This memo records a search for the biaxial strain in its plane at which BiSBr (single layer) reaches a film height of 6.337 Å, give or take 0.010 Å. All runs use PBEsol in GPAW. I can run the calculation at -1.5, -0.75, 0, +0.75 and +1.5 % and at no other setting.

My first setting was 0 %, which gives 6.472 Å. This is above the target, but one run alone does not show the trend. The second run, at -1.5 %, gives 6.628 Å. From the last two runs, a linear estimate points to about +1.30 %, so I chose +1.5 % as the nearest available setting. It gives 6.331 Å. That is within tolerance, so I stopped there.